# A search over the biaxial strain in the (0001) plane for a target density of Nb4BPTe2 (P-3m1)

Using GPAW at the PBE level, I search for the biaxial strain in the (0001) plane that brings the density of Nb4BPTe2 (P-3m1) to 7.743 g/cm³, with a tolerance of 0.010 g/cm³. The settings available to me were -1.5, -0.75, 0, +0.75 and +1.5 %, and I have no results in between.

A first calculation at 0 % results in 7.660 g/cm³. At this point my result was too low. It is known that stretching a crystal usually lowers its density, so the next setting I chose was -0.75 %, and it yielded 7.710 g/cm³. Following a straight line through the last two runs, the target should lie near -1.25 %. The nearest available setting, -1.5 %, gives 7.761 g/cm³. I end this search without a suitable setting. The target of 7.743 g/cm³ falls between the results of the neighbouring settings -1.5 % and -0.75 %, and both lie outside the tolerance. The better of them is -1.5 %, giving 7.761 g/cm³. A straight-line estimate between them puts the target near -1.24 %.